The question here is at which thickness of a film with (110) faces the ionisation energy of InN (zinc blende) reaches 5.356 eV, within 0.010 eV. We answer it with PBEsol calculations in GPAW 26.7.0. The settings we can run are 3.5, 7, 10.6 and 14.1 Å, and those are the only ones available to us.

Starting at 3.5 Å, we get 5.514 eV. Starting at the edge of the available settings gave a value above what we want. Nothing lies past that edge, so the search can only continue inward, with 7 Å. That run gives 5.358 eV. That is within the tolerance of the target, so the search ends here.